The aim is to find, among 13 crystals with the zinc-blende structure, a crystal whose lattice parameter a is 5.362 Å to within 0.050 Å. Candidates were calculated one after another using PBE in VASP 6.6.1. The known mean atomic masses of the candidates are as follows.

```json
[
  {"candidate": "NbAs", "mean atomic mass (u)": 84},
  {"candidate": "TiGe", "mean atomic mass (u)": 60},
  {"candidate": "NbMn", "mean atomic mass (u)": 74},
  {"candidate": "TiSi", "mean atomic mass (u)": 38},
  {"candidate": "AlNi", "mean atomic mass (u)": 43},
  {"candidate": "CuCl", "mean atomic mass (u)": 49},
  {"candidate": "BiAs", "mean atomic mass (u)": 142},
  {"candidate": "TiC", "mean atomic mass (u)": 30},
  {"candidate": "SbAs", "mean atomic mass (u)": 98},
  {"candidate": "HgS", "mean atomic mass (u)": 116},
  {"candidate": "ScS", "mean atomic mass (u)": 39},
  {"candidate": "PbO", "mean atomic mass (u)": 112},
  {"candidate": "PbC", "mean atomic mass (u)": 110}
]
```

Among crystals with the zinc-blende structure, a higher mean atomic mass has in earlier results mostly gone together with a larger lattice parameter a, and the search makes use of this. A first calculation on CuCl yields 5.432 Å. As the result exceeds the target, the search moves to a lower mean atomic mass. The next candidate, AlNi (43 u), yields 5.367 Å. Since the value is within the tolerance, this crystal is identified as the one sought, and no further candidates need to be examined.